**Choice of the share of Ga replaced by B for a wanted mean nearest-neighbour distance in AlGa2InP4 (Amm2)**

For AlGa2InP4 (Amm2), a mean nearest-neighbour distance of 2.296 Å is wanted, within 0.010 Å. The share of Ga replaced by B that gives it is found from r2SCAN calculations in VASP. Runs are possible only at 0, 25, 50, 75 and 100 %.

A first run at 0 % gives 2.385 Å. Too high a value was returned by the first run. That run had been made at an extreme setting. For this reason the remaining candidates all lie on one side, and 50 % is taken next. The result is 2.207 Å. The last two runs are joined by a straight line. It meets the target at about 25 %. At 25 %, the nearest setting, 2.295 Å is found. The tolerance is met, so no further runs are needed.